Goal: the share of Mg replaced by Cd at which MgZnO2 (R3m) has a bulk modulus of 112.44 GPa, within 0.50 GPa. Calculations with SevenNet-l3i5 in SevenNet 0.13.0. Only 0, 33.3, 66.7 and 100 % are available as settings.

The first setting, 100 %, gives 110.93 GPa. Too low at the first run, which used the outermost setting. The next run therefore uses 33.3 % and gives 116.83 GPa. The results at 33.3 % and 100 % straddle the target. 66.7 % lies between and gives 112.79 GPa. Done: 66.7 % gives 112.79 GPa, close enough to 112.44 GPa, in three runs. Interpolated between the runs, the setting for exactly 112.44 GPa is about 73.0 %.

The table lists each run in sequence.

```
share replaced (%)	bulk modulus (GPa)
100	110.93
33.3	116.83
66.7	112.79
```